# Tuning the volume per atom of VPb2SbO6 (Amm2) by strain along [010] under uniaxial stress

For VPb2SbO6 (Amm2), we look for the strain along [010] under uniaxial stress that brings the volume per atom to 13.509 Å³, allowing a tolerance of 0.008 Å³. Each run is a calculation with MACE-MPA-0 in MACE. It is worth stating the constraint explicitly: the only settings available for runs are -1, 0, +1 and +2 %.

The first calculation is done at 0 %. It gives 13.566 Å³. The value so far is too high. Since stretching a crystal usually gives it more volume, the next setting should lie on the side this indicates, and so we take -1 %, which gives 13.515 Å³. This is within the tolerance, and the search is complete after two runs.